We determine the biaxial strain in the (001) plane at which InN (zinc blende) has a mean nearest-neighbour distance of 2.153 Å. The tolerance is 0.001 Å. Calculations use PET-MAD-S 1.6 as implemented in UPET. Calculations are available only at -2.4, -1.6, -0.8 and 0 %.

At 0 %, the first calculation yields 2.164 Å.

The current result is too high. It is known that stretching a crystal usually moves its atoms apart. This points to -0.8 %, which yields 2.160 Å.

The last two runs define a straight line. This line meets the target at about -2.20 %. We use -2.4 %, the nearest available setting, and obtain 2.153 Å.

The target, 2.153 Å, is thus met within the tolerance. In total the search took three runs.